The runs below search 11 crystals of space group Amm2 for one with a formation energy of −3.2613 eV/atom, within 0.0900 eV/atom. Candidates are taken in turn, and each is calculated with PBEsol in Quantum ESPRESSO. The following table lists the candidates together with their mean atomic masses, which were available beforehand.

<table>
<tr><th>candidate</th><th>mean atomic mass (u)</th></tr>
<tr><td>Au4SiPbP4</td><td>114.7</td></tr>
<tr><td>MnFeNi9Pt</td><td>69.5</td></tr>
<tr><td>MgHgH3F</td><td>41.2</td></tr>
<tr><td>NaLiMg2F6</td><td>19.3</td></tr>
<tr><td>Pb5TeSe2S2</td><td>138.6</td></tr>
<tr><td>SrFeCuO3</td><td>42.5</td></tr>
<tr><td>Zr2GaTlO6</td><td>55.3</td></tr>
<tr><td>Mn4Cu4As3P</td><td>60.8</td></tr>
<tr><td>Ta3VSe10</td><td>98.8</td></tr>
<tr><td>Fe2CoNi3B6</td><td>34.3</td></tr>
<tr><td>LiNbS3</td><td>39.2</td></tr>
</table>

For crystals of space group Amm2, earlier results show that the mean atomic mass and the formation energy mostly rise together, with a higher mean atomic mass usually meaning a higher formation energy. This pattern guided which candidates were tried.

A first calculation, for MnFeNi9Pt, returns −0.0662 eV/atom. Since the value lies above the target, the search moves to a lower mean atomic mass and takes NaLiMg2F6 (19.3 u), which yields −3.2155 eV/atom. This crystal is therefore the one the search was looking for, found after two runs.